This section describes a search among 16 crystals of space group P4/mmm for a density of 7.57 g/cm³ (tolerance 0.30 g/cm³). Candidates were calculated sequentially with rev-vdW-DF2 in VASP.

Known values of mean atomic mass for the candidates are collected in the table below.

```
candidate   mean atomic mass (u)
Pb2TeSe                   155.24
Sc2ZnGa                    56.25
LiInO2                     38.44
Ca2SnPCl3                  48.03
CrCdO2                     49.10
Na2CdCl2F2                 38.18
HfPbSO2                    89.95
Pb4SeS3                   125.49
BaFeCO2                    47.44
FePbCO2                    61.41
Al4Ni3Rh                   48.36
NbRu6Mo                    99.41
Ca2SnPBr3                  67.08
TaAlPb2O6                  71.83
Pb4Se3S                   137.22
Sc2GaCu                    55.80
```

For crystals of space group P4/mmm, earlier calculations indicate that the density is mostly higher where the mean atomic mass is higher. This relation informed the order in which candidates were examined. The first candidate is BaFeCO2, for which the density comes out at 6.18 g/cm³. The result is under the target, so we moved to Ca2SnPBr3, a crystal with a higher mean atomic mass (67.08 u). Its value is 3.83 g/cm³. That Ca2SnPBr3 lies further from the target than expected shows that the mean atomic mass is not all that matters. Being below the target, this result points to a higher mean atomic mass. Pb4SeS3, with 125.49 u, was therefore calculated next and gives 7.65 g/cm³. This crystal is therefore the one sought, and the search ends here.